The question was at which biaxial strain in the (0001) plane the volume per atom of LaGaO3 (R-3c) comes to 12.245 Å³, within 0.030 Å³. We answered it with PBEsol calculations in the unnamed plane-wave code. The accessible settings are restricted to 0, +1.2, +2.4 and +3.6 %.

We started at 0 % and obtained 11.686 Å³. So far the result is too low. It is known that stretching a crystal usually gives it more volume. The search therefore moves to +2.4 %. There the value is 12.064 Å³.

Drawing a straight line through the last two results gives about +3.5 % for the target. The closest setting available, +3.6 %, gave 12.263 Å³. The run at +3.6 % gave 12.263 Å³, which meets the target of 12.245 Å³. The search took three runs.